Density of FeMo2 (Fmmm) as a function of strain along [001] under uniaxial stress

The question addressed here is at which strain along [001] under uniaxial stress the density of FeMo2 (Fmmm) comes to 9.463 g/cm³, allowing a deviation of 0.006 g/cm³. Calculations with PBE, run in VASP, are used to answer it. Runs can be carried out at 0, +1, +2 and +3 % and at no other settings.

The first run, at 0 %, gives 9.508 g/cm³.

The value so far was too high, and since stretching a crystal usually lowers its density, the search moved to +2 %, which gave 9.423 g/cm³.

According to a linear estimate based on the last two runs, the target is reached at about +1.1 %. The nearest available setting is +1 %, where the result is 9.467 g/cm³.

This is within the tolerance of the target, so the search ended here after three runs.

All of the runs discussed so far are collected in the following table, in the order in which they were made.

```
strain (%)  density (g/cm³)
0                     9.508
2                     9.423
1                     9.467
```